## A crystal with a chosen effective hole mass among crystals of space group P-4m2 that contain germanium

This entry searches 11 crystals of space group P-4m2 that contain germanium for an effective hole mass of 0.69 mₑ within 0.06 mₑ, calculating one candidate at a time by PBEsol in VASP 6.6.1. From earlier calculations, the candidates have the band gaps shown here.

| candidate | band gap (eV) |
|---|---|
| GeSiC2 | 1.38 |
| Cs2Ge2I3Cl3 | 0.35 |
| Rb2Ge2Br3Cl3 | 0.35 |
| Zr3GeO8 | 1.09 |
| Ti2NiPtGe2 | 0.34 |
| Zr4Hf2Ni3Pt3Ge6 | 0.44 |
| Zr2HfGeO8 | 1.11 |
| Hf4SiGeSn2O16 | 3.18 |
| Li4Ti2SiGeO10 | 3.46 |
| GeSnC14 | 1.55 |
| Ti2Pt2SiGe | 0.87 |

Among crystals of space group P-4m2 that contain germanium, a larger band gap has mostly gone with a larger effective hole mass in earlier results. I let this guide which candidate to try.

Zr3GeO8 comes first and gives 1.28 mₑ.

Too high. I therefore pick Ti2NiPtGe2, whose band gap is smaller at 0.34 eV, and obtain 0.73 mₑ.

This crystal meets the target of 0.69 mₑ, so the search ends here.